### Finding the pressure that gives Cu2SiP2 (Pmmm) a chosen density

The task is to find the pressure at which the density of Cu2SiP2 (Pmmm) reaches 5.56 g/cm³, within 0.05 g/cm³. We answer this with PBE calculations in the unnamed plane-wave code. Only the settings 0, 5, 10 and 20 GPa can be used for runs.

We start at 0 GPa and obtain 4.65 g/cm³. The next run uses 10 GPa. It was chosen because the value so far is too low and because pressure raises the density. The result is 5.11 g/cm³.

Fitting a straight line to the last two runs places the target at about 19.8 GPa. We take 20 GPa, the nearest available setting, which yields 5.59 g/cm³. This meets the target within the tolerance, and the search is complete after three runs.

The following table gives each run from the steps above, in the order in which they were made.

\begin{tabular}{lr}
\hline
pressure (GPa) & density (g/cm³) \\
\hline
0 & 4.65 \\
10 & 5.11 \\
20 & 5.59 \\
\hline
\end{tabular}